Using mBJ in VASP 6.6.1, we calculate the minimum direct gap of 13 crystals that contain sulfur one at a time until one reaches 2.133 eV, within 0.080 eV. Before these calculations, the structures were relaxed with PBEsol, which is not the method used for the values themselves. The table below gives the mean atomic mass of each candidate, which is already known.

| candidate | structure | mean atomic mass (u) |
|---|---|---|
| Zn2Cd3Se2S3 | R3m | 72.21 |
| Cd6TeSe3S2 | C2 | 91.92 |
| LiAgS2 | Pnnm | 44.73 |
| MgZn4Se4S | Imm2 | 63.38 |
| BaMoS4 | I4_1/a | 60.25 |
| MgHg2Te2S | Imm2 | 118.79 |
| Sn4SeS7 | R3m | 64.85 |
| TiSO | P2_13 | 31.98 |
| Pb2SeS | R-3m | 131.36 |
| Pb5Te2Se2S | Imm2 | 148.12 |
| Ge6Te2Se3S | Pm | 80.00 |
| ZnCo2S4 | spinel | 44.50 |
| ScCdSbS4 | I-4 | 58.20 |

To decide which candidate to try, we rely on earlier results for crystals that contain sulfur, in which those with a higher mean atomic mass mostly have a smaller minimum direct gap.

Beginning with Pb5Te2Se2S, we find a minimum direct gap of 0.778 eV. The value is too low. A lower mean atomic mass should help, so we take Cd6TeSe3S2, whose mean atomic mass is 91.92 u, and obtain 1.947 eV. Taking the last two results as points on a straight line places the target at a mean atomic mass near 82.98 u. With 80.00 u, Ge6Te2Se3S is the nearest remaining candidate. It gives 0.424 eV. This goes against the rule of thumb, since Ge6Te2Se3S lands further from the target. Other things than the mean atomic mass matter too, and the search carries on. Since the result is below the target, we turn to a crystal with a lower mean atomic mass, namely TiSO (31.98 u). It gives 2.328 eV. A straight line through the last two results puts the target at a mean atomic mass of about 36.90 u. Of the candidates left, ZnCo2S4 comes nearest with 44.50 u, and it gives 2.091 eV. This is the crystal we were looking for, so the search ends here after five runs.